A screen of crystals of four elements for a chosen elastic constant C44

Among 13 crystals of four elements, we look for an elastic constant C44 of 74.06 GPa, allowing a tolerance of 4.00 GPa. The elastic constant C44 is computed with PBEsol in GPAW, one candidate at a time.

The volume per atom of each candidate is known from earlier calculations and is listed in the following table.

```json
[
  {"candidate": "AlGaCdS4", "structure": "I-4", "volume per atom (Å³)": 22.2},
  {"candidate": "KSnPBr2", "structure": "P-6m2", "volume per atom (Å³)": 31.6},
  {"candidate": "SrAlGaSe4", "structure": "P4/nbm", "volume per atom (Å³)": 26.0},
  {"candidate": "Zn2InCuS4", "structure": "I-42m", "volume per atom (Å³)": 20.0},
  {"candidate": "Pb4TeSeS2", "structure": "P3m1", "volume per atom (Å³)": 35.5},
  {"candidate": "Ti3Ta3SiGe2", "structure": "P-62m", "volume per atom (Å³)": 15.8},
  {"candidate": "Al2BSbAs2", "structure": "I-4m2", "volume per atom (Å³)": 21.4},
  {"candidate": "NaAlCd2Te4", "structure": "I-42m", "volume per atom (Å³)": 33.8},
  {"candidate": "BeFeNiSi", "structure": "F-43m", "volume per atom (Å³)": 9.7},
  {"candidate": "TaAlCuPt", "structure": "F-43m", "volume per atom (Å³)": 14.9},
  {"candidate": "Li2ZnSiS4", "structure": "I-4", "volume per atom (Å³)": 19.2},
  {"candidate": "Ba2TiPbO6", "structure": "P4mm", "volume per atom (Å³)": 14.3},
  {"candidate": "GaB2SbAs2", "structure": "I-4m2", "volume per atom (Å³)": 18.0}
]
```

The choice of the next candidate follows a tendency seen in earlier results for crystals of four elements, where a larger volume per atom mostly goes with a lower elastic constant C44.

The search begins with Zn2InCuS4. Its elastic constant C44 is 43.89 GPa.

The result lies below the target. Moving to a smaller volume per atom, we calculate TaAlCuPt (volume per atom 14.9 Å³) and find 76.04 GPa.

No further crystals need to be examined, since this one meets the target within the tolerance.